Screening of crystals that contain indium for a target density of states near the Fermi level

Which of 8 crystals that contain indium has a density of states near the Fermi level of 0.126 states/eV per atom within 0.020 states/eV per atom? To answer this, the density of states near the Fermi level was calculated candidate by candidate using PBE+D4 in VASP. Atomic positions and cell parameters were taken from earlier relaxations with PBEsol.

The candidates and their known values of mean atomic mass are given in the table below.

| candidate | mean atomic mass (u) |
|---|---|
| GaIn2SbAs2 (P3m1) | 95 |
| BaInCuH6 (F-43m) | 36 |
| GaInSb2 (R-3m) | 107 |
| LaGaIn (P-6m2) | 108 |
| LaInCu2 (Heusler) | 95 |
| SrIn2Ag (P4/mmm) | 106 |
| InAgAu (half-Heusler) | 140 |
| InBSbN (R3m) | 65 |

For crystals that contain indium, earlier results indicate that the density of states near the Fermi level tends to be higher when the mean atomic mass is higher. This was used to select the next candidate.

Starting with SrIn2Ag, the density of states near the Fermi level comes out as 0.363 states/eV per atom. To lower the result, a candidate with a lower mean atomic mass was selected: InBSbN, with 65 u. It gives 0.126 states/eV per atom. With this result within the tolerance, the search is complete. It required two runs.